This entry records the search for a crystal, among 12 crystals that contain nickel, with a formation energy of −0.51 eV/atom, within 0.03 eV/atom. The formation energy is calculated with r2SCAN+rVV10 in the unnamed code, one candidate at a time. For all candidates, the mean atomic mass is available in advance, as shown below.

```
candidate            mean atomic mass (u)
MnNi4Ge3 (Im-3m)                       63
TaNi6Si4 (P-6m2)                       59
Y2ZnNiO6 (R-3)                         40
NiSe2 (CdI2 type)                      72
Ni3PtGe4 (Pm)                          83
InNi4Sn2Sb (I4/mmm)                    89
NiSb2 (Pnnm)                          101
ZrNi6Si4 (P-6m2)                       51
InNiSn (I4/mmm)                        97
Nb2Ni (I4/mcm)                         82
In3NiCu (P3m1)                         93
NiAgSn (I4/mmm)                        95
```

Previous results for crystals that contain nickel suggest that the formation energy is mostly higher when the mean atomic mass is higher, and the candidates are chosen accordingly. The initial calculation, for ZrNi6Si4, returns −0.69 eV/atom. Too low. The search turns to TaNi6Si4, whose mean atomic mass of 59 u is higher, and finds −0.53 eV/atom. This crystal therefore meets the target of −0.51 eV/atom within the tolerance and is the one sought.